Target: a mean nearest-neighbour distance of 2.680 Å, within 0.030 Å. The candidates are 11 crystals of three elements. We run SCAN calculations in VASP 6.6.1, one crystal after another. For all candidates, the mean atomic mass is known in advance:

```
candidate	mean atomic mass (u)
MgZrN2 (R-3m)	35.89
HfSnO4 (P-4m2)	60.20
Al5Sb2P3 (R3m)	47.14
LiNi2Sn (Heusler)	60.76
ZrRu3C (Pm-3m)	81.29
Hg2TeS (P-4m2)	140.21
HfTaSi (P4/nmm)	129.17
TiGeO4 (Cmmm)	30.75
Pb4Se3S (Pmmm)	137.22
Ge4SnSe5 (Cm)	80.41
GaInAs2 (Pmn2_1)	83.60
```

Among crystals of three elements, a higher mean atomic mass mostly goes with a larger mean nearest-neighbour distance. This comes from earlier results. It helps us pick the next candidate. Candidate 1 is TiGeO4. It gives 1.908 Å. Below target. The next choice is HfTaSi, with a higher mean atomic mass of 129.17 u. Its result is 2.702 Å. This is the crystal the search was after. It took two runs to find it.